Worked exercise: from a list of 15 films with (010) faces, identify one with a surface energy of 2.37 J/m², give or take 0.07 J/m². The calculations use PET-OMAD-S+D3(BJ) in UPET and are done one by one.

Earlier calculations have provided the mean nearest-neighbour distance for every candidate. These are collected in the following table.

```
candidate        crystal structure    film  mean nearest-neighbour distance (Å)
YIn2N3(010)                   Immm   7.2 Å                                2.302
Al4SbAsP2(010)                  Cm   4.1 Å                                2.359
MgZnCd2S4(010)                  Cm   6.0 Å                                2.357
Zn5TeSeS3(010)                Imm2   7.9 Å                                2.320
Al5InP6(010)                    Cm   5.9 Å                                2.345
Al3SbAsP(010)                   Cm   4.1 Å                                2.380
InAlN2(010)                 Pna2_1  10.0 Å                                1.913
Al2GaInN4(010)                  Cm   8.1 Å                                1.887
ScAlIn2N4(010)                  Cm   6.8 Å                                1.951
Si2N2O(010)                 Cmc2_1   8.3 Å                                1.646
Sc3InN4(010)                  C2/m   4.8 Å                                2.148
AlAgSeS(010)                    Cc   8.2 Å                                2.332
Ga2In3AsP4(010)               Imm2   6.1 Å                                2.439
ZnCdSe2(010)                    Cm   4.1 Å                                2.419
Al2InP3(010)                  Imm2  11.9 Å                                2.360
```

In earlier results for films with (010) faces, those with a larger mean nearest-neighbour distance have mostly had a lower surface energy, so we choose candidates with this in mind. We begin with Al3SbAsP(010), and its surface energy is found to be 0.89 J/m². Too low, so a smaller mean nearest-neighbour distance is wanted. We take ScAlIn2N4(010) (1.951 Å), which yields 1.92 J/m². Since the value is too low, we choose Al2GaInN4(010), with a smaller mean nearest-neighbour distance of 1.887 Å, and obtain 2.23 J/m². To bring the value up, we move to Si2N2O(010), whose mean nearest-neighbour distance of 1.646 Å is smaller. Its result is 2.40 J/m². So this is the crystal we were seeking, and no further candidates need be examined.